Among 11 films that contain germanium, we seek one whose ionisation energy is 7.5 eV, to within 0.1 eV. Runs in VASP with PBE give the ionisation energy candidate by candidate.

The mean nearest-neighbour distance of each candidate is known from earlier calculations and appears below.

```
candidate         crystal structure                     film  mean nearest-neighbour distance (Å)
K2Ge2CS(11-20)                 P3m1                    7.0 Å                                 2.43
Ge2PbTe3(11-20)                   –  13 Å, Pb at the surface                                 2.91
Ge15Sb2N18(0001)                  –   8 Å, Sb at the surface                                 1.93
SiGeO4(010)                    Cmmm                    9.3 Å                                 1.81
GeSnN2(010)                    Ima2                   11.7 Å                                 1.94
TiGe2O6(001)                     C2                    5.9 Å                                 1.71
GePb(110)               zinc blende                    4.6 Å                                 2.77
ZnGeN2(11-20)                   R3m                    4.8 Å                                 1.84
GeSnO4(001)                  I4_1/a                    8.2 Å                                 1.85
GeTe(11-20)                     R3m                   12.7 Å                                 2.81
Si4GeC(010)                      Cm                    7.2 Å                                 2.03
```

In films that contain germanium, a larger mean nearest-neighbour distance usually comes with a lower ionisation energy, according to earlier results. The search relies on this.

1. The candidate GePb(110) goes first and gives 4.3 eV.
2. Since the value is too low, we choose GeSnN2(010), whose mean nearest-neighbour distance is smaller at 1.94 Å. Its result is 4.4 eV.
3. The value is too low. Next comes TiGe2O6(001), with a smaller mean nearest-neighbour distance of 1.71 Å, and it gives 7.8 eV.
4. From a straight line through the last two points, the target falls at a mean nearest-neighbour distance of about 1.73 Å. We take SiGeO4(010) (1.81 Å), the nearest one left, and get 7.5 eV.

This crystal is the one the search looks for, and the search ends after four runs.